Target: an effective hole mass of 1.89 mₑ, within 0.07 mₑ, among 9 crystals of space group P3m1. Candidates are computed one by one using PW91 in VASP 6.6.1. The table lists the band gap of each candidate, taken from earlier calculations.

<table>
<tr><th>candidate</th><th>band gap (eV)</th></tr>
<tr><td>Mg2Zn4Se5S</td><td>1.470</td></tr>
<tr><td>Ga2InAsP2</td><td>0.370</td></tr>
<tr><td>Si3Ge</td><td>0.432</td></tr>
<tr><td>Zn3TeSeS</td><td>0.332</td></tr>
<tr><td>Zn6Te2Se3S</td><td>0.331</td></tr>
<tr><td>LaScO3</td><td>3.474</td></tr>
<tr><td>ZrHfSnO6</td><td>2.537</td></tr>
<tr><td>BaTiCO</td><td>1.293</td></tr>
<tr><td>Zn2CdHgS4</td><td>0.609</td></tr>
</table>

Following earlier results for crystals of space group P3m1, in which a larger band gap mostly came with a larger effective hole mass, the choice is made accordingly.

1. First up is Zn3TeSeS: 0.20 mₑ.
2. Too low. Next is LaScO3, with the larger band gap of 3.474 eV, giving 1.94 mₑ.

The target, 1.89 mₑ, is met within tolerance, so the search ends with this crystal after two runs.